The question is this. Which of 10 crystals of space group R3c has a maximum zone-centre phonon frequency without LO shift of 684.2 cm⁻¹, within 9.0 cm⁻¹? The maximum zone-centre phonon frequency without LO shift is calculated for one candidate at a time, with PBE in the unnamed code.

We begin with known results. Earlier calculations provide the volume per atom of each candidate, as listed below.

| candidate | volume per atom (Å³) |
|---|---|
| NaNbS3 | 22.1 |
| ScBiO3 | 14.1 |
| ZnSnO3 | 11.7 |
| AlInO3 | 10.5 |
| GaInO3 | 11.5 |
| FeSbO3 | 13.4 |
| AlGaO3 | 9.4 |
| YGaO3 | 11.7 |
| LiNbO3 | 10.9 |
| NaTaS3 | 21.7 |

The choice is guided by a trend. For crystals of space group R3c, those with a larger volume per atom mostly show a lower maximum zone-centre phonon frequency without LO shift. The starting candidate is NaNbS3. The value obtained is 446.9 cm⁻¹. The value is too low. A smaller volume per atom is called for, so ZnSnO3 comes next (11.7 Å³). The result is 641.8 cm⁻¹. A straight line through the last two results puts the target at a volume per atom of about 9.4 Å³. Of the remaining candidates, AlGaO3 comes nearest, at 9.4 Å³. It gives 684.3 cm⁻¹. The result matches the target of 684.2 cm⁻¹. This crystal is the one sought.